We look for the biaxial strain in the (0001) plane at which GaIn3Se3S (P3m1) has a mean nearest-neighbour distance of 2.613 Å. A deviation of up to 0.002 Å is accepted. The calculations use PBE+D3(BJ) in CP2K. Calculations are available only at -2.4, 0, +1.2 and +2.4 %.

At 0 %, the first run gives 2.591 Å. The current value is too low. From physics, stretching a crystal usually moves its atoms apart. The search therefore moves to +2.4 %. This run gives 2.612 Å. That meets the target of 2.613 Å. No further runs are needed.